The aim was to find which of 15 crystals that contain fluorine had a band gap of 4.4 eV, within 0.3 eV. The band gap was calculated with PBE0@PBE in GPAW for one candidate at a time. The calculations used structures that had previously been relaxed with PBE. For all candidates, the mean atomic mass was available beforehand. The values are listed below.

\begin{tabular}{lrr}
\hline
candidate & structure & mean atomic mass (u) \\
\hline
NaYF4 & R-3m & 31.3 \\
LuTaN2F2 & P-4m2 & 70.3 \\
Ba3PbF8 & Pm-3m & 64.3 \\
Rb4PdPtF12 & R-3m & 48.4 \\
BaBPF10 & P-62m & 28.4 \\
CaLiAlF6 & P312 & 20.9 \\
Sr3PbF8 & Pm-3m & 51.8 \\
SrF2 & fluorite & 41.9 \\
CsLaNF & R3m & 76.2 \\
Cs2NaLaF6 & Fm-3m & 54.2 \\
CaAgOF & P4/nmm & 45.7 \\
Cs2CdClF3 & Immm & 67.2 \\
CsCdIF2 & Pmmm & 82.0 \\
CaCdF4 & Pmmn & 38.1 \\
NaInF4 & R-3m & 35.6 \\
\hline
\end{tabular}

For crystals that contain fluorine, previous results indicated that the mean atomic mass and the band gap mostly moved in opposite directions, those with a higher mean atomic mass having a smaller band gap. This informed the selection.

The first candidate was CsLaNF, whose band gap came out as 3.3 eV. The value lay below the target, so the search moved to a lower mean atomic mass. For LuTaN2F2, with 70.3 u, the calculation gave 4.4 eV. With this result the search was complete, as the crystal met the target.